Aim: among 10 crystals of three elements, find one with a volume per atom of 9.92 Å³, within 0.30 Å³. Candidates are calculated one by one with PBEsol in VASP 6.6.1.

Each candidate's mean atomic mass is known beforehand. The values are as follows.

| candidate | structure | mean atomic mass (u) |
|---|---|---|
| Hf2SiO | R-3m | 100.3 |
| InOF | Fddd | 49.9 |
| BaPd2As2 | Fmmm | 100.0 |
| CoCu4Ru | R-3m | 69.0 |
| NiSbO3 | R-3c | 45.7 |
| ErSbO4 | I-4m2 | 58.8 |
| CuAuO2 | P-3m1 | 73.1 |
| Al2B3N5 | Imm2 | 15.6 |
| ZnIn2Pt | P4/mmm | 122.5 |
| Mn2FeO3 | P-3m1 | 35.6 |

Earlier results for crystals of three elements show that those with a higher mean atomic mass mostly have a larger volume per atom. This guides the choice here, though the rule is drawn from crystals of three elements only.

Starting with BaPd2As2, the result is 20.61 Å³. Above the target, so the search moves to a lower mean atomic mass. Al2B3N5, with 15.6 u, gives 7.56 Å³. Linear estimate from the last two results: a mean atomic mass of about 30.9 u. The closest remaining candidate is Mn2FeO3, at 35.6 u. It gives 9.94 Å³. This crystal is the one sought. The search is complete after three runs.